### Searching among crystals of space group Cm that contain nitrogen for a given density of states near the Fermi level

Among 9 crystals of space group Cm that contain nitrogen, the aim was to find one with a density of states near the Fermi level of 0.24 states/eV per atom, within 0.01 states/eV per atom. Each candidate was calculated separately with LDA in VASP. The following table lists the candidates with their mean atomic mass, which did not need to be calculated.

\begin{tabular}{lr}
\hline
candidate & mean atomic mass (u) \\
\hline
Zr3HfC2N2 & 63.02 \\
TiWN & 81.90 \\
TaNb3C2N2 & 63.96 \\
Al2Ga2AsN3 & 38.79 \\
ZrWN & 96.36 \\
HfWN & 125.45 \\
VWN & 82.93 \\
Al2B3P3N2 & 20.73 \\
ZrHf2TiN4 & 69.01 \\
\hline
\end{tabular}

The choice was guided by earlier results for crystals of space group Cm that contain nitrogen, in which a higher mean atomic mass was mostly found together with a higher density of states near the Fermi level.

I started with Al2B3P3N2, which gave 0.12 states/eV per atom. This was too low, so a crystal with a higher mean atomic mass was chosen next: Al2Ga2AsN3, whose mean atomic mass was 38.79 u. It gave 0.05 states/eV per atom. Against the rule of thumb, Al2Ga2AsN3 took the result further from the target. The mean atomic mass was clearly not the only thing that counted, and the search went on. Because the result was too low, the search turned to a higher mean atomic mass. ZrHf2TiN4, with a mean atomic mass of 69.01 u, gave 0.36 states/eV per atom. A linear estimate from the last two results placed the target at a mean atomic mass of about 57.31 u. The nearest candidate left was Zr3HfC2N2 (63.02 u), which gave 0.25 states/eV per atom. This matched the target of 0.24 states/eV per atom, and the search was stopped.